Among 14 selenium-doped crystals, I looked for one with a substitution energy of -1.8 eV to within 0.3 eV, running r2SCAN in the unnamed code on one candidate after the other.

Earlier calculations give the distance to the site's neighbours for every candidate, listed below.

\begin{tabular}{lrrr}
\hline
candidate & crystal structure & defect & mean distance to neighbours (Å) \\
\hline
ZnAg2SiS4 & Pc & Se-doped, cell of 32 atoms & 2.52 \\
SiO2 & P4\_12\_12 & Se-doped, cell of 24 atoms & 1.82 \\
SiC & P6\_3mc & Se-doped, cell of 48 atoms & 2.07 \\
Sr3Si2Sb4 & C2/c & Se-doped, cell of 36 atoms & 2.41 \\
LaMo6S8 & R-3 & Se-doped, cell of 30 atoms & 2.62 \\
AgBC4N4 & P-43m & Se-doped, cell of 40 atoms & 1.69 \\
Zr3Hf2S10 & – & Se-doped, sheet, cell of 30 atoms & 2.69 \\
ScIn3S6 & R3 & Se-doped, cell of 30 atoms & 2.72 \\
Ca4In2N & I4\_1/amd & Se-doped, cell of 28 atoms & 2.77 \\
Ba2IrO4 & I4/mmm & Se-doped, cell of 35 atoms & 2.43 \\
MgTi2O5 & Cmcm & Se-doped, cell of 48 atoms & 2.46 \\
Th3YP8 & Pm & Se-doped, cell of 24 atoms & 3.04 \\
HgTe & P3\_221 & Se-doped, cell of 24 atoms & 2.54 \\
Cu3PS4 & Pmn2\_1 & Se-doped, cell of 32 atoms & 2.36 \\
\hline
\end{tabular}

For selenium-doped crystals, earlier results link a larger distance to the site's neighbours to a lower substitution energy in most cases. This is used to pick the next candidate.

The first candidate is Se-doped Cu3PS4, with a substitution energy of 0.5 eV. The result is above the target, so I moved to a crystal with a larger distance to the site's neighbours, namely Se-doped LaMo6S8 at 2.62 Å. It gives 0.4 eV. Too high. The next candidate is Se-doped Ca4In2N, whose distance to the site's neighbours is larger at 2.77 Å, and it gives -0.6 eV. Drawing a straight line through the last two results gives a distance to the site's neighbours of roughly 2.95 Å. The closest remaining match is Se-doped Th3YP8 at 3.04 Å, with a result of -1.8 eV. That result is within the tolerance of the target, so this is the crystal the search was after.